A target electron affinity among films with (110) faces that contain bromine

To find an electron affinity of 4.346 eV within 0.100 eV among 12 films with (110) faces that contain bromine, the candidates are calculated one by one with PBEsol in VASP.

Earlier calculations provide the mean nearest-neighbour distance for all candidates. These values are collected below.

```json
[
  {"candidate": "NaBr(110)", "crystal structure": "rock salt", "film": "16.7 Å", "mean nearest-neighbour distance (Å)": 2.9115},
  {"candidate": "Cs2TiBr2Cl4(110)", "crystal structure": "Imm2", "film": "12.0 Å", "mean nearest-neighbour distance (Å)": 2.6492},
  {"candidate": "Cs2SnI4Br2(110)", "crystal structure": "Imm2", "film": "6.6 Å", "mean nearest-neighbour distance (Å)": 2.9711},
  {"candidate": "Na2Ag5Br7(110)", "crystal structure": "–", "film": "14 Å, Na at the surface", "mean nearest-neighbour distance (Å)": 2.8099},
  {"candidate": "TlBr(110)", "crystal structure": "rock salt", "film": "4.6 Å", "mean nearest-neighbour distance (Å)": 3.0439},
  {"candidate": "CaBrCl(110)", "crystal structure": "P2/m", "film": "7.1 Å", "mean nearest-neighbour distance (Å)": 2.6854},
  {"candidate": "Rb3I2Br(110)", "crystal structure": "P4/mmm", "film": "9.1 Å", "mean nearest-neighbour distance (Å)": 3.5931},
  {"candidate": "CsBr(110)", "crystal structure": "CsCl type", "film": "9.0 Å", "mean nearest-neighbour distance (Å)": 3.6428},
  {"candidate": "Ag3IBr2(110)", "crystal structure": "I4/mmm", "film": "11.6 Å", "mean nearest-neighbour distance (Å)": 2.8108},
  {"candidate": "SrCaPBr(110)", "crystal structure": "–", "film": "9 Å, Ca at the surface", "mean nearest-neighbour distance (Å)": 2.9236},
  {"candidate": "Rb2Ag5Br7(110)", "crystal structure": "–", "film": "14 Å, Rb at the surface", "mean nearest-neighbour distance (Å)": 2.8372},
  {"candidate": "Ti2SnBrN3(110)", "crystal structure": "P4/mmm", "film": "4.3 Å", "mean nearest-neighbour distance (Å)": 2.0926}
]
```

Among films with (110) faces that contain bromine, a larger mean nearest-neighbour distance mostly goes with a smaller value of electron affinity, according to earlier results. The search makes use of this. The first candidate is Rb2Ag5Br7(110), with an electron affinity of 1.118 eV. The result lies below the target. The search therefore moves to Cs2TiBr2Cl4(110), whose mean nearest-neighbour distance is smaller at 2.6492 Å, and obtains 4.370 eV. This is the crystal that was looked for, and the search ends.